## Among crystals of space group I-42d, one crystal with the wanted minimum direct gap

One at a time, 9 crystals of space group I-42d are examined with LDA in FLEUR to find a crystal whose minimum direct gap comes to 1.211 eV, within 0.100 eV. The geometries were not optimised in these calculations but taken from an earlier relaxation with PBEsol.

As a guide, the following table gives the mean atomic mass of each crystal, already known.

```
candidate  mean atomic mass (u)
LiGaTe2                   82.97
ZnCdTe2                  108.25
SiO2                      20.03
MgSiAs2                   50.56
MgSiSb2                   73.98
SnS2                      60.94
LiPN2                     16.48
LiInTe2                   94.24
GeS2                      45.58
```

For crystals of space group I-42d, earlier work suggests a general tendency: where the mean atomic mass is higher, the minimum direct gap is mostly smaller. The search makes use of this. Beginning with LiGaTe2, the minimum direct gap is found to be 1.638 eV. With the value above the target, LiInTe2 is chosen for its higher mean atomic mass of 94.24 u. Its result is 1.368 eV. Linear estimation gives a mean atomic mass of about 100.79 u for the target. Among the candidates left, ZnCdTe2 lies nearest at 108.25 u, and its result is 0.779 eV. The results gathered so far, read alongside the guiding rule, place the mean atomic mass of the sought crystal somewhere between 94.24 u and 108.25 u. No untested candidate sits within those bounds, and so the search ends here. The closest value came from LiInTe2, with 1.368 eV.